Selecting the strain along [010] under uniaxial stress for a given mean nearest-neighbour distance in SiGe7 (Amm2)

This section seeks the strain along [010] under uniaxial stress for which SiGe7 (Amm2) attains a mean nearest-neighbour distance of 2.476 Å, allowing a deviation of 0.001 Å. The mean nearest-neighbour distance is calculated with PBE using GPAW. Runs were possible at -1, 0, +1 and +2 % only, and the discussion below is confined to these settings.

The search begins at 0 %, where the result is 2.465 Å.
At +2 %, the calculation gives 2.477 Å. This setting was selected because the preceding value was too low and because stretching a crystal usually moves its atoms apart.
This is sufficiently close to the target value of 2.476 Å, and the search ends here.
Interpolation between the calculated points indicates that exactly 2.476 Å would correspond to a setting of about +1.83 %.